Searching over the strain along [010] under uniaxial stress for a target uniaxial stress in MgZn2O3 (Imm2)

At what strain along [010] under uniaxial stress does the uniaxial stress of MgZn2O3 (Imm2) reach 2.3 GPa, to within 0.2 GPa? We answer this with calculations using PBE in VASP. Calculations are possible at -2, -1, +1 and +2 %, but not at any setting in between.

Starting at −2 %, we obtain −2.4 GPa.
The current value is too low, and more stretching needs more tensile stress. This points towards −1 %, where the result is −1.2 GPa.
A straight line through the last two runs reaches the target at about +1.9 %. The nearest available setting is +2 %, which gives 2.2 GPa.
That is within the tolerance, so the search finishes after three runs.

Below is a summary of all the runs, kept in the order in which they were made.

| strain (%) | uniaxial stress (GPa) |
|---|---|
| −2 | −2.4 |
| −1 | −1.2 |
| 2 | 2.2 |